## Search for a wanted refractive index among crystals of space group Fm-3m

Among 12 crystals of space group Fm-3m, the task is to find one with a refractive index of 1.862, within 0.030. The refractive index is calculated with PBEsol in Quantum ESPRESSO, one candidate at a time. Previous calculations provide the minimum direct gap for all candidates, summarised here.

| candidate | minimum direct gap (eV) |
|---|---|
| Ba2ZnWO6 | 3.14 |
| Cs2NaSbCl6 | 3.15 |
| Cs2TeI6 | 1.51 |
| Rb2TeCl6 | 2.70 |
| Cs2TeCl6 | 2.77 |
| Ag2SiF6 | 2.55 |
| Cs2TeBr6 | 2.18 |
| Cs2AgSbCl6 | 2.26 |
| Cs2GeF6 | 6.30 |
| Cs2NaAlCl6 | 4.07 |
| Rb2PtH6 | 3.92 |
| K2NaAlF6 | 7.00 |

Earlier results for crystals of space group Fm-3m show that those with a larger minimum direct gap mostly have a lower refractive index. This guides the choice of candidates. First, Cs2TeBr6 is calculated, giving 2.056. That is too high. A candidate with a larger minimum direct gap is needed, so Cs2NaSbCl6 (3.15 eV) comes next and gives 1.801. A linear estimate puts the target at a minimum direct gap of about 2.92 eV. Of the remaining crystals, Cs2TeCl6 comes closest with 2.77 eV, and its calculation gives 1.846. This is the crystal the search was looking for.